The maximum zone-centre phonon frequency without LO shift of crystals that contain arsenic: a targeted search

The question is which of 13 crystals that contain arsenic has a maximum zone-centre phonon frequency without LO shift of 436 cm⁻¹, within 10 cm⁻¹. We calculate the maximum zone-centre phonon frequency without LO shift for one candidate at a time, with PET-OMat-S in UPET 0.3.1.

The following table gives, for each candidate, the bulk modulus as found in earlier calculations.

```
candidate,structure,bulk modulus (GPa)
K2PdAs2,Cmcm,18
Ca10As5Br4Cl,R-3m,30
Al7As6P,Imm2,69
TiNbAsC,R3m,176
AlAs,Pa-3,64
Al4SbAs2P,P-42m,64
Lu3AsSe3,R3m,50
Al3Bi2As,P3m1,45
Al3SbAs2,I-4m2,60
ZrHfAs3Se,P4mm,110
GaIn4Sb4As,R-3m,48
ZnAlAsS,R3m,64
TiMn6Al3As3,P-6m2,131
```

Previous results for crystals that contain arsenic suggest a rule we can use here: a higher bulk modulus mostly comes with a higher maximum zone-centre phonon frequency without LO shift. We pick candidates accordingly.

1. We start with ZnAlAsS and obtain a maximum zone-centre phonon frequency without LO shift of 394 cm⁻¹.
2. The value falls short of the target. A candidate with a higher bulk modulus is Al7As6P (69 GPa), and its result is 420 cm⁻¹.
3. Too low. The next candidate should have a higher bulk modulus, so we take ZrHfAs3Se, whose bulk modulus is 110 GPa. Result: 221 cm⁻¹.
4. The result for ZrHfAs3Se moved away from the target, against the rule of thumb. So the bulk modulus is not all that counts. We continue the search. We are below the target and go to a higher bulk modulus: the calculation for TiNbAsC, with a bulk modulus of 176 GPa, yields 585 cm⁻¹.
5. The last two results, on a straight line, point to a bulk modulus of roughly 149 GPa. Among those left, TiMn6Al3As3 is closest (131 GPa). Result: 430 cm⁻¹.

This value matches the target of 436 cm⁻¹, so the crystal is the one sought, and we stop here.